At which share of Ga replaced by Al does the lattice parameter a of GaInAsP (P3m1) reach 4.1186 Å, within 0.0005 Å? Calculations with PBE in VASP 6.6.1 are used to answer this question. Within this study, a crystal can be computed at 0, 33.3, 66.7 and 100 % only.

The first run, at 100 %, gives 4.1082 Å.
Since the first run already used an extreme setting and its result came out too low, there was no choice about the direction of the next step. That step was 33.3 %, with a result of 4.1148 Å.
That moved in the right direction, though not sufficiently. Continuing to 0 % yields 4.1189 Å.
With this result inside the tolerance, the search is complete after three runs.
Between the runs, the value should pass through exactly 4.1186 Å at approximately 2.4 %.